To identify which of 13 crystals that contain magnesium reaches a formation energy of -1.453 eV/atom within 0.090 eV/atom, the formation energy is calculated candidate by candidate with PBEsol as implemented in VASP 6.6.1. For each candidate, the volume per atom obtained in earlier calculations is given in the table below.

```
candidate,volume per atom (Å³)
Mg2SeS (P4/mmm),18.8
Mg3Pb3SeS5 (P3m1),21.9
Mg2ZnHgO4 (P4mm),11.3
Mg3ZnS4 (P-43m),21.7
CaMgSi (P4/nmm),22.8
MgZnTeSe (Cc),27.2
RbMgBO3 (P6_3/mmc),11.6
Sr4LiMg (I422),42.6
MgZn3O4 (Cc),11.9
MgZn2O3 (Cm),11.9
Y2Mg3Cd5 (Amm2),23.7
MgHf4ZnO10 (Amm2),13.1
MgCdSi2As4 (I-4),23.6
```

The choice of candidates was guided by earlier results for crystals that contain magnesium, according to which those with a larger volume per atom mostly show a higher formation energy.

The first crystal examined is MgZnTeSe, and its formation energy is -0.755 eV/atom. This result is too high, so a crystal with a smaller volume per atom is taken next: Mg3Pb3SeS5, with a volume per atom of 21.9 Å³. It gives -0.942 eV/atom. To lower the result, a crystal with a smaller volume per atom is selected: MgHf4ZnO10 (13.1 Å³). Its calculation yields -3.238 eV/atom. A straight line through the last two results places the target at a volume per atom of about 19.9 Å³. Of the remaining candidates, Mg2SeS comes nearest (18.8 Å³) and gives -1.356 eV/atom. After four runs, the search was concluded without a match. A volume per atom between 13.1 Å³ and 18.8 Å³ is indicated for the sought crystal by the guiding rule and the data collected, but no untried candidate lies within that range. The nearest result was that of Mg2SeS, -1.356 eV/atom.